Finding a crystal with a given minimum direct gap among crystals that contain nitrogen

Aim: among 8 crystals that contain nitrogen, find one with a minimum direct gap of 1.711 eV, within 0.060 eV. Candidates are calculated one by one with PBE in Quantum ESPRESSO. Earlier calculations give the following mean nearest-neighbour distance for the candidates.

| candidate | structure | mean nearest-neighbour distance (Å) |
|---|---|---|
| ScInN2 | P4/nmm | 2.248 |
| Ba6SiTeN2 | P-6m2 | 2.902 |
| YScGaN3 | P3m1 | 2.262 |
| Y3Sc2InN6 | P3m1 | 2.361 |
| ScAlIn2N4 | I-42m | 2.013 |
| YAlN2 | P4/mmm | 2.295 |
| BiNO4 | I4_1/amd | 1.561 |
| YNbSN2 | P-6m2 | 2.205 |

The choice of candidate relies on earlier results for crystals that contain nitrogen, in which a larger mean nearest-neighbour distance mostly came with a smaller minimum direct gap.

The first candidate, ScInN2, gives 0.648 eV.

Since the value is below the target, BiNO4 follows, with its smaller mean nearest-neighbour distance of 1.561 Å. It gives 2.624 eV.

From a linear estimate the target lies at a mean nearest-neighbour distance of about 1.878 Å. ScAlIn2N4, with 2.013 Å, comes nearest of those left and gives 1.603 eV.

Search ended without a match after three runs. From the results so far and the search rule, the wanted crystal should have a mean nearest-neighbour distance between 1.561 Å and 2.013 Å, but no untried candidate falls in that range. Closest result: ScAlIn2N4, at 1.603 eV.